Among 12 crystals that contain selenium, I searched for one whose minimum direct gap is 2.694 eV to within 0.100 eV. Each candidate was calculated separately with PBEsol0 in VASP. The geometries come from a prior relaxation with r2SCAN. Known mean atomic mass of the candidates:

```
candidate     structure  mean atomic mass (u)
ZrGeSn2Se4S4         C2                 70.45
Mg4Se3S           P-43m                 45.77
MgHgTeSe            R3m                107.87
TiGeSn2Se4S4         C2                 66.84
Pb3TeSe2           C2/c                151.19
CdPbTeSe            R3m                131.55
MgAu2GeSe4        I-42m                100.84
Cd4Pb2Se3S3        P3m1                 99.76
Be4Se3S           P-43m                 38.13
CdHgTeSe            R3m                129.89
Hg4Se3S           P-43m                133.92
Cd5TeSe4          I-4m2                100.55
```

Earlier results for crystals that contain selenium show that those with a higher mean atomic mass mostly have a smaller minimum direct gap. I use this to guide the choice. My first calculation was for ZrGeSn2Se4S4. It gave 2.984 eV. To bring the value down, I picked Cd5TeSe4, with a higher mean atomic mass (100.55 u), and got 1.767 eV. To bring the value up, I picked Cd4Pb2Se3S3, with a lower mean atomic mass (99.76 u), and got 2.693 eV. This crystal is the one I was looking for.